The density is to be calculated with PBE in VASP 6.6.1, one crystal at a time, until one of 10 crystals of the Cu3Au type is found with a value of 5.177 g/cm³, within 0.200 g/cm³.

The table gives the known mean atomic mass of all candidates.

```
candidate  mean atomic mass (u)
Zr3S                       76.4
Ti3C                       38.9
InSe3                      87.9
Ge3S                       62.5
EuRu3                     113.8
BP3                        25.9
Dy3Br                     141.9
Sn3C                       92.0
TlRe3                     190.8
In3Se                     105.9
```

Among crystals of the Cu3Au type, a higher mean atomic mass has mostly gone together with a higher density in earlier results. The search uses this as a guide. We start with In3Se. Its density comes out as 6.392 g/cm³. The value is too high. We move to a lower mean atomic mass and take InSe3 (87.9 u), which gives 6.438 g/cm³. InSe3 takes the value further from the target, not closer, which shows that the mean atomic mass is only part of the picture. The search carries on. Because the last result exceeds the target, Zr3S is taken next for its lower mean atomic mass of 76.4 u. Its result is 6.593 g/cm³. The result for Zr3S moved away from the target, against the rule of thumb, so the mean atomic mass is not all that counts. The search continues. Since the value is too high, the next crystal should have a lower mean atomic mass. The choice is Ge3S, at 62.5 u, and it yields 5.368 g/cm³. That is within the tolerance, so this is the crystal the search was meant to find.